### Finding the biaxial strain in the (001) plane that gives AlCl3 (C2/m) the wanted density

The goal is a density of 2.572 g/cm³ for AlCl3 (C2/m), within 0.005 g/cm³. We change the biaxial strain in the (001) plane and calculate the density with PBE+D3(BJ), using VASP. Pick the setting from this list: -2.25, -1.5, -0.75 and 0 %. Other values cannot be run.

At 0 %, the first run gives 2.475 g/cm³.

The value so far is too low. Since stretching a crystal usually lowers its density, we move to −1.5 %. It gives 2.541 g/cm³.

A linear estimate from the last two runs gives about −2.20 %. The nearest setting available is −2.25 %. There we get 2.575 g/cm³.

This lies within the tolerance. The search took three runs.

For reference, the table below lists the runs in the order in which they were carried out.

```
strain (%)  density (g/cm³)
0                     2.475
−1.5                  2.541
−2.25                 2.575
```